# Crystals that contain lead: selection by volume per atom

Among 13 crystals that contain lead, one with a volume per atom of 25.76 Å³ (tolerance 0.60 Å³) is sought. Candidates are calculated one by one using PET-MAD-S 1.6 in UPET. Candidates and their known mean atomic masses:

| candidate | structure | mean atomic mass (u) |
|---|---|---|
| SnPbSe2 | R3m | 121 |
| HgSn2Pb2Te5 | P4mm | 149 |
| Cs2SnPbBr6 | Fm-3m | 107 |
| Pb2Se3S | Fmm2 | 114 |
| Pb2TeS | P3m1 | 144 |
| SiSn2Pb5 | P3m1 | 163 |
| ZnPbSeS | P6_3mc | 96 |
| WPb3S6 | Fm-3m | 100 |
| Pb4Te2SeS | C2/m | 149 |
| TlPbBr3 | Pnma | 130 |
| Mg2PbP2 | P-4m2 | 64 |
| Zr5CdPb3 | P6_3/mcm | 132 |
| Hg3Pb2Te4Se | Imm2 | 161 |

Among crystals that contain lead, a higher mean atomic mass has mostly gone with a larger volume per atom in earlier results, and the search uses this to choose the next candidate.

The search begins with HgSn2Pb2Te5, for which the result is 32.18 Å³. The value exceeds the target. Next is Pb2Se3S, which has a lower mean atomic mass (114 u). Result: 26.57 Å³. A straight line through the last two results puts the target at a mean atomic mass of about 109 u. Of the remaining candidates, Cs2SnPbBr6 (107 u) is nearest. It gives 40.55 Å³. The value for Cs2SnPbBr6 went the wrong way, which shows that mean atomic mass is not all that counts. The search proceeds. Since the result is above target, Mg2PbP2 is chosen for its lower mean atomic mass of 64 u. It gives 22.19 Å³. Too low. Moving to a higher mean atomic mass, ZnPbSeS (96 u) is calculated and yields 25.91 Å³. This is the crystal that was looked for, and the search ends.